The following runs, performed with LDA in VASP 6.6.1, seek the share of As replaced by Sb that brings the density of AlGaIn2As4 (R3m) to 5.33 g/cm³, with a tolerance of 0.01 g/cm³. Calculations are available only at the following settings: 0, 37.5, 62.5, 75 and 100 %.

At 75 %, the initial calculation yields 5.42 g/cm³.

This is above the target. Since a single run does not show which direction to take, a second run is made at 100 %. It gives 5.45 g/cm³.

The straight line defined by the last two runs meets the target at approximately 0 %. The next run is therefore made at 0 %, the nearest available setting, giving 5.23 g/cm³.

A straight line through the last two runs reaches the target at about 45 %. The nearest available setting is 37.5 %, which gives 5.33 g/cm³.

The deviation from the target is within the tolerance, and the search stops here.

Each of the preceding runs appears below, listed in the order of calculation.

```
share replaced (%)  density (g/cm³)
75                             5.42
100                            5.45
0                              5.23
37.5                           5.33
```